Among 16 sheets that contain gallium, one is wanted with a minimum direct gap of 1.415 eV, give or take 0.040 eV. The minimum direct gap comes from r2SCAN+D3(BJ) calculations in VASP, run for one candidate at a time. From earlier calculations, the candidates have the following values of mean nearest-neighbour distance.

```
candidate                        form  mean nearest-neighbour distance (Å)
GaIn3Se2S2                   2 layers                               2.4924
GaS                          4 layers                               2.3258
Ga3In3Te2Se4                 2 layers                               2.5626
Ga2TeS                   single layer                               2.4627
GaSb3Te2Se4                  2 layers                               2.7328
Ga2InSe3                     2 layers                               2.4987
Ga4TeSe3                 single layer                               2.4689
Ga6TeSe5                 single layer                               2.4586
Ga5InTe6                     2 layers                               2.5751
GaIn5Se6                 single layer                               2.5937
Ga3InSe4                 single layer                               2.4751
GaInSeS       turned 180°, Se over In                               2.4907
Ga3In3Se4S2              single layer                               2.4721
Ga2Se5                   single layer                               2.4195
Ga2InTeSe2                   2 layers                               2.5305
GaIn5Se4S2               single layer                               2.5508
```

The choice here is guided by earlier results for sheets that contain gallium, where a larger mean nearest-neighbour distance has mostly come with a smaller minimum direct gap. First up is GaIn3Se2S2, with a result of 1.633 eV. That is too high, so the next candidate has a larger mean nearest-neighbour distance: Ga2InTeSe2, with 2.5305 Å. It gives 1.415 eV. That is close enough to 1.415 eV, which makes this the crystal the search was after.